### Hunting through crystals of space group Pmm2 for a target mean nearest-neighbour distance

Which of 13 crystals of space group Pmm2 has a mean nearest-neighbour distance of 2.53 Å, within 0.03 Å? I calculated the mean nearest-neighbour distance with PET-OMAD-S in UPET, one candidate at a time. Here is the mean atomic mass of each candidate, known in advance:

| candidate | mean atomic mass (u) |
|---|---|
| Ti3VSi8 | 34.94 |
| PbSnS2 | 97.51 |
| TaNbO5 | 50.55 |
| HfTi2TaNb2N6 | 60.42 |
| TiTa2VSi4 | 71.63 |
| Ta3VSi4 | 88.27 |
| AlGaIn2Sb4 | 101.67 |
| SnPb3Se4 | 132.02 |
| Cu6SnSb | 77.72 |
| GaInBiAs | 117.11 |
| Hf3SnO8 | 65.18 |
| Al2AsP | 39.96 |
| In4Ni6AgPd | 85.48 |

Earlier results for crystals of space group Pmm2 show that those with a higher mean atomic mass mostly have a larger mean nearest-neighbour distance, and I used this to guide my choice.

1. I began with TaNbO5 and got 1.89 Å.
2. That is too low, so next comes a crystal with a higher mean atomic mass: GaInBiAs, with 117.11 u. It gives 2.61 Å.
3. Drawing a straight line through the last two results, I expect the target near a mean atomic mass of 109.71 u. The closest candidate left is AlGaIn2Sb4, at 101.67 u, which gives 2.71 Å.
4. With AlGaIn2Sb4, the value went the wrong way despite the rule of thumb. Clearly the mean atomic mass is not the whole story, and the search continues. Since the value is too high, I chose In4Ni6AgPd, with a mean atomic mass of 85.48 u, which is lower. The result is 2.52 Å.

This is the crystal I was looking for, and the search ends after four runs.